# La2WO6 (P2_12_12_1): matching a target density by varying the strain along [010] under uniaxial stress

The question was at which strain along [010] under uniaxial stress the density of La2WO6 (P2_12_12_1) reached 7.081 g/cm³, within 0.004 g/cm³. We answered it with PBEsol calculations in VASP 6.6.1. We could run the calculations at -1, 0, +1 and +2 % and at no other settings.

The search began at 0 %, which gave 7.054 g/cm³.
So far the result was too low. It is known that stretching a crystal usually lowers its density. That pointed to -1 % as the next setting. The run gave 7.080 g/cm³.
The result was close enough to the target of 7.081 g/cm³. The search ended after two runs.